At what strain along [001] under uniaxial stress does the volume per atom of FeW (Cmmm) come to 13.479 Å³? A result within 0.010 Å³ is accepted, and each run is made with PBEsol in VASP 6.6.1. Only a limited set of settings is available for the calculations, namely -2, -1, 0, +1 and +2 %.

The first run, at 0 %, gives 13.358 Å³. It is known that stretching a crystal usually gives it more volume. With the current value too low, the setting is therefore moved to +2 %, and 13.486 Å³ is obtained. This value is accepted, as it lies within the tolerance of the target.